# Matching a desired mean nearest-neighbour distance within crystals that contain silicon

Calculations with PBE in VASP were performed for one candidate at a time, in order to identify among 10 crystals that contain silicon one whose mean nearest-neighbour distance is 2.4696 Å, within 0.0300 Å. For all candidates, the mean atomic mass is known in advance, as listed below.

```
candidate  structure  mean atomic mass (u)
Si3Ge4C           Pm                    48
Si3Sn             C2                    51
Hf2SiSnO8        P-1                    53
Nb3Si          Pm-3n                    77
Nb4WSi        P4/mcc                    97
ZnW6SiSe6        P-6                   119
Hf3SiO8         Pmm2                    58
TiTaSi2         Immm                    71
Si3Sn2C5        P3m1                    38
Ti2NbSi6        C222                    40
```

Earlier results for crystals that contain silicon show that those with a higher mean atomic mass mostly have a larger mean nearest-neighbour distance. This relation was used to guide the choice of candidates.

The first candidate is Hf3SiO8, whose mean nearest-neighbour distance was calculated as 1.9033 Å.

This result is too low, so a candidate with a higher mean atomic mass was taken next: ZnW6SiSe6, with a mean atomic mass of 119 u. It gave 2.6767 Å.

The two most recent results, joined by a straight line, point to a mean atomic mass of roughly 103 u. Nb4WSi, with 97 u, is the nearest remaining candidate, and its calculation gave 2.6413 Å.

Too high a result led to the choice of a crystal with a lower mean atomic mass, namely Nb3Si (77 u), which yielded 2.6302 Å.

As the value exceeded the target, TiTaSi2, whose mean atomic mass is lower at 71 u, was calculated next and gave 2.5797 Å.

The search for a crystal with a target of 2.4696 Å ended without success. It was inferred from the results and from the guiding rule that the mean atomic mass of such a crystal should lie between 58 u and 71 u. No untried candidate was available in this range, and the closest result recorded was TiTaSi2's, at 2.5797 Å.